Screening films that contain lead for a target work function

The task is to find, among 12 films that contain lead, a crystal with a work function of 4.08 eV to within 0.06 eV. Each candidate is calculated in turn with LDA in GPAW. The candidates and their mean nearest-neighbour distances, known from earlier calculations, are listed below.

| candidate | crystal structure | film | mean nearest-neighbour distance (Å) |
|---|---|---|---|
| Pb3SeS2(11-20) | P-3m1 | 6.3 Å | 2.86 |
| Pb2TeSe(11-20) | R-3m | 6.6 Å | 2.98 |
| Tl3SnPb2(11-20) | – | 10 Å, Sn at the surface | 3.22 |
| TlPb(11-20) | R-3m | 6.9 Å | 3.19 |
| TaPbSe2(11-20) | P-6m2 | 6.8 Å | 2.60 |
| Tl3CdPb2(11-20) | – | 10 Å, Cd at the surface | 3.16 |
| Cd2Pb3S5(001) | – | 15 Å, Cd at the surface | 2.72 |
| GePbTe2(100) | – | 12 Å, Pb at the surface | 2.93 |
| Zn2Pb3S5(001) | – | 15 Å, Zn at the surface | 2.58 |
| PbSe(110) | rock salt | 6.4 Å | 2.95 |
| InTl3Pb2(11-20) | – | 10 Å, In at the surface | 3.22 |
| BaPb3(0001) | R-3m | 5.7 Å | 3.27 |

Since earlier results for films that contain lead show a larger mean nearest-neighbour distance mostly accompanying a smaller work function, the search among them relied on this tendency.

The search starts with Zn2Pb3S5(001), for which the work function is 5.65 eV. The result is above the target, so Tl3CdPb2(11-20), with a larger mean nearest-neighbour distance of 3.16 Å, is calculated next and gives 4.16 eV. Following a linear estimate of about 3.19 Å for the mean nearest-neighbour distance, we choose TlPb(11-20), the closest remaining candidate at 3.19 Å, and obtain 4.05 eV. Since this result lies within the tolerance, the crystal is the one sought, and no further candidates were needed.